Finding the biaxial strain in the (001) plane at which Pt3IrSi2Ge2 (Pm) reaches a target volume per atom

The question: at which biaxial strain in the (001) plane does the volume per atom of Pt3IrSi2Ge2 (Pm) reach 15.79 Å³, within 0.02 Å³? We answer it with PET-MAD-S 1.6 calculations in UPET 0.3.1. The setting is limited to a fixed set. It can take 0, +1, +2 and +3 %, and nothing in between.

At 0 %, the first run gives 15.65 Å³. We try +2 % next, because the value is too low and stretching a crystal usually gives it more volume. The run gives 15.92 Å³. The linear estimate from the last two runs is about +1.0 %. We take +1 %, the closest available setting. The result is 15.79 Å³. The result lies within the tolerance, so the search is over.